# Finding the strain along [0001] under uniaxial stress that gives Ti2Al3PtRu4 (R3m) the wanted density

The question for Ti2Al3PtRu4 (R3m) is at which strain along [0001] under uniaxial stress its density reaches 9.27 g/cm³, within 0.01 g/cm³. I am answering it with r2SCAN+rVV10 calculations in VASP 6.6.1. Runs are possible only at -3, -1.5, 0, +1.5 and +3 %, so the answer has to come from these settings.

My first calculation was at 0 %. The result is 9.33 g/cm³. The value so far was too high. Since stretching a crystal usually lowers its density, I moved to +1.5 %, on the side this points to, and obtained 9.27 g/cm³. With that, the target of 9.27 g/cm³ is met within the tolerance, after two runs in total.